The task is to find which of 10 crystals that contain cobalt has a density of 10.53 g/cm³, within 0.20 g/cm³. The density is calculated for one candidate at a time with PBE in VASP. As a guide, the mean atomic mass of each candidate is tabulated below.

| candidate | mean atomic mass (u) |
|---|---|
| AlCoCu (half-Heusler) | 49.8 |
| CoNi3Si8 (C2/m) | 38.3 |
| TiTaAl2Co4 (P4/mmm) | 64.8 |
| Ti2CoCu3W2 (I4mm) | 89.1 |
| TiCo2Sn (Heusler) | 71.1 |
| Co4NiCu5Pt2 (Pmm2) | 83.5 |
| FeCoNi2 (F-43m) | 58.0 |
| SrCoNiAs2 (I-4m2) | 71.0 |
| Co5Ag6Au (P3m1) | 94.9 |
| TiCoCu2 (Pmmm) | 58.5 |

In earlier work on crystals that contain cobalt, crystals with a higher mean atomic mass have mostly shown a higher density. The next candidate is chosen with this in mind.

1. Starting with AlCoCu, the result was 5.85 g/cm³.
2. The value lies below the target. The next calculation was for Ti2CoCu3W2, which has a higher mean atomic mass (89.1 u), and the result was 10.58 g/cm³.

The result matches the target of 10.53 g/cm³, so this is the crystal that was looked for. The search took two runs.